# Screening crystals that contain phosphorus for a target shear modulus

One of 11 crystals that contain phosphorus is wanted with a shear modulus of 69.21 GPa, within 2.00 GPa. Candidates are calculated one at a time with MACE-MPA-0, using MACE 0.3.16.

Earlier calculations already provide the formation energy of each candidate, listed in the table below.

| candidate | formation energy (eV/atom) |
|---|---|
| Al5As4P (Cm) | -0.51 |
| Al2Ga3InP6 (P3m1) | -0.44 |
| Al2In4Sb3P3 (P3m1) | -0.18 |
| Li4Fe4As3P (Amm2) | -0.50 |
| TlAuP2 (R3m) | 0.25 |
| In5P3N2 (R3m) | 0.02 |
| MoP2 (Pa-3) | 0.07 |
| B2PN (R3m) | -0.32 |
| Al4PN3 (P-43m) | -0.98 |
| AlP (zinc blende) | -0.63 |
| TaPO5 (P4/nmm) | -2.76 |

Earlier results for crystals that contain phosphorus offer a useful guide: among them, a higher formation energy mostly goes with a lower shear modulus. That pattern shapes the choice of which candidate to try.

The first candidate is Al5As4P, and its shear modulus comes out at 36.67 GPa.

Since the value is below the target, the search moves to a crystal with a lower formation energy, namely AlP (-0.63 eV/atom), which gives 44.38 GPa.

That is too low, so the next candidate should have a lower formation energy: Al4PN3, with -0.98 eV/atom. It gives 70.91 GPa.

That is within the tolerance, so this crystal is the one the search was looking for, found after three runs.